I have 14 crystals of space group P3m1 to choose from and want one with a minimum direct gap of 4.89 eV, within 0.10 eV. The minimum direct gap is calculated with PBEsol in ABINIT, candidate by candidate.

For each candidate, the volume per atom is known from earlier calculations and is given here.

| candidate | volume per atom (Å³) |
|---|---|
| SrZn2AsP | 20.790 |
| Zn3CdSeS3 | 21.301 |
| AlGa2Sb3 | 28.763 |
| ScAl5N6 | 11.038 |
| AlCuNF | 11.716 |
| YScN2 | 15.131 |
| Mg2ZnCdTe4 | 32.248 |
| HfSi3C4 | 11.633 |
| Al3SbAsP | 23.968 |
| SrGaSiH | 18.049 |
| Ga2AsP | 21.367 |
| AlInP2 | 22.812 |
| AlBN2 | 8.240 |
| MgCd5Se4S2 | 26.671 |

I choose the next candidate using a trend from earlier results: in crystals of space group P3m1, a larger volume per atom mostly comes with a smaller minimum direct gap.

I start with YScN2, whose minimum direct gap comes out as 1.94 eV. That is too low, so I turn to a crystal with a smaller volume per atom: AlBN2, whose volume per atom is 8.240 Å³. It gives 4.93 eV. This crystal meets the requirement, so no further candidates need to be checked.